Biaxial strain in the (0001) plane as a handle on the density of GaInS3 (R3c)

For GaInS3 (R3c), we want the biaxial strain in the (0001) plane that gives a density of 4.445 g/cm³ within 0.007 g/cm³. Calculations with PBE in VASP 6.6.1 settle this. Keep in mind that runs can be done only at -0.8, 0, +0.8 and +1.6 %.

We start at 0 % and obtain 4.487 g/cm³. So far the result is too high, and stretching a crystal usually lowers its density. That points to +0.8 % as the next setting. It gives 4.441 g/cm³. That is within the tolerance, which ends the search after two runs.